The question is which biaxial strain in the plane normal to [001] gives MgB2 (P6/mmm) a shortest interatomic distance of 1.751 Å, within a tolerance of 0.004 Å. Each step is a calculation with PBE, carried out in the unnamed code. Because runs can only be performed at -3, -2.5, -2, -1.5, 0, +0.5, +1, +1.5, +2 and +2.5 %, the question comes down to choosing among these settings.

The search begins at 0 %, where the result is 1.776 Å. It is known that stretching a crystal usually moves its atoms apart. Since the value found so far is too high, the search shifts accordingly to -3 %, where the result is 1.722 Å.

A straight line through the last two runs reaches the target at about -1.39 %. The nearest available setting is -1.5 %, which gives 1.749 Å. That falls inside the tolerance, which brings the search to a close.